Biaxial strain in the (001) plane needed for a given volume per atom in AlCo (CsCl type)

At which biaxial strain in the (001) plane does the volume per atom of AlCo (CsCl type) reach 11.585 Å³, within 0.010 Å³? Calculations with CHGNet 0.3.0 in the chgnet package answer this. Calculations can be done for -1, -0.5, 0, +0.5 and +1 % and for no other setting.

First run: at −1 %, the value is 11.525 Å³. So far the result is too low. Since stretching a crystal usually gives it more volume, the next run uses −0.5 %. The result is 11.585 Å³. This is close enough to the target of 11.585 Å³. The search is complete.